The task is to find a crystal with a Debye temperature of 744 K, within 20 K, among 13 crystals of space group Amm2. Each candidate is calculated separately with PET-OMat-S in UPET 0.3.1. We know the mean atomic mass of all candidates beforehand. It is given in the table.

| candidate | mean atomic mass (u) |
|---|---|
| ZrTiNiSi3 | 47.0 |
| ZrV2W3Si3 | 92.1 |
| Al4AsP3 | 34.5 |
| Fe8Te6SeS | 82.7 |
| FeCoB2 | 34.1 |
| CoNiB2 | 34.8 |
| ZrFe2WO8 | 42.9 |
| Co4Ru2WMo | 89.7 |
| Al3GaSb4 | 79.7 |
| VWB2 | 64.1 |
| Ca2AuGe | 87.4 |
| ZrMoH | 62.7 |
| MnFeCoNi9 | 58.2 |

Among crystals of space group Amm2, a higher mean atomic mass has in earlier results mostly gone together with a lower Debye temperature. The search draws on this tendency.

For Co4Ru2WMo, the first candidate, the calculation yields 475 K.

This is too low, so a crystal with a lower mean atomic mass comes next. It is MnFeCoNi9, with a mean atomic mass of 58.2 u, and it gives 483 K.

Since the value is too low, the next candidate should have a lower mean atomic mass. For FeCoB2 (34.1 u), the result is 746 K.

This meets the target of 744 K within the tolerance. The crystal sought has been found after three runs.